Here we search for the pressure that brings the volume per atom of AlCuTe2 (P3m1) to 25.36 Å³, to within 0.10 Å³. Each trial is a calculation with PBEsol in VASP. Only 0, 2, 4 and 6 GPa are available as settings for the runs, and any answer must be chosen from among them.

We begin with a first run at 0 GPa, which gives 27.06 Å³.

Because the current value is too high, we need to push it the other way. Here a basic physical fact helps: pressure lowers the volume per atom. Following it, we choose 4 GPa and obtain 25.41 Å³. That result is close enough to the target, 25.36 Å³, and the search ends after two runs.